Finding the biaxial strain in the (001) plane that gives ZrHfN2 (C2/m) a chosen density

I tried to determine the biaxial strain in the (001) plane at which ZrHfN2 (C2/m) reaches a density of 10.62 g/cm³, allowing a deviation of 0.01 g/cm³. All runs were done with PBEsol in VASP 6.6.1. Runs were possible only at -1, -0.5, 0, +0.5 and +1 %, so I had to choose from these values.

I started at 0 % and got 10.68 g/cm³. The value so far was too high. Since stretching a crystal usually lowers its density, I moved to +0.5 %, which gave 10.62 g/cm³. The result is within the tolerance, which ended the search after two runs.